### Screening crystals of space group Fm-3m that contain oxygen for a target density

To find which of 13 crystals of space group Fm-3m that contain oxygen came to a density of 4.4 g/cm³, within 0.2 g/cm³, candidates were calculated singly in VASP with SCAN.

Below, the already known mean atomic mass is listed for every candidate.

```
candidate,mean atomic mass (u)
ZrHfPb2O6,78.01
KYSn2O6,46.14
BaSrHf2O6,67.79
SrCaHf2O6,58.07
HfSnPb2O6,80.76
ScTaSn2O6,55.93
Ca2TiPbO6,43.12
CsLaTa2O6,72.97
SrCaTi2O6,31.94
Sr2TiPbO6,52.63
Sr2NiWO6,51.38
Sr2CaMoO6,40.73
Ba2TiSnO6,53.72
```

Earlier results for crystals of space group Fm-3m that contain oxygen showed that those with a higher mean atomic mass mostly had a higher density, and this guided the choice of candidates.

1. First, KYSn2O6 was taken, giving a density of 5.9 g/cm³.
2. The result was too high, so a crystal with a lower mean atomic mass was taken next: SrCaTi2O6, whose mean atomic mass is 31.94 u. It gave 4.5 g/cm³.

This was the crystal sought, and the search ended after two runs.